## ZnTe (zinc blende): the pressure needed for a target minimum direct gap

This search finds the pressure that gives ZnTe (zinc blende) a minimum direct gap of 3.02 eV, within 0.01 eV. Each run is a PBE0@PBE calculation in GPAW. All calculations use structures previously relaxed with PBEsol. Only the settings 0, 0.5, 1, 1.5 and 2 GPa can be computed.

The first run, at 0 GPa, gives 2.92 eV.

Since the first run sat at the edge of the available settings and fell short of the target, the search can move in one direction only. 0.5 GPa comes next and yields 2.97 eV.

By a linear estimate the target lies at about 1.00 GPa. The run at 1 GPa, the nearest setting, gives 3.02 eV.

This matches the target within the tolerance. The search ends here, after three runs.